Worked exercise: finding the strain along a shortest lattice vector under uniaxial stress that gives CdF2 (single layer) a chosen mean nearest-neighbour distance

Our target is a mean nearest-neighbour distance of 2.264 Å for CdF2 (single layer), with a tolerance of 0.001 Å. The quantity to vary is the strain along a shortest lattice vector under uniaxial stress. Calculations are done with PET-OMat-S in UPET. The allowed settings are 0, +0.8, +1.6 and +3.2 %, and no others.

Step 1: run at +1.6 %. The value is 2.276 Å. This is too high. One run alone does not tell us which way to go, so we try +3.2 %. It gives 2.264 Å. We are done. The setting +3.2 % gives 2.264 Å, which meets the target of 2.264 Å. In total we needed two runs.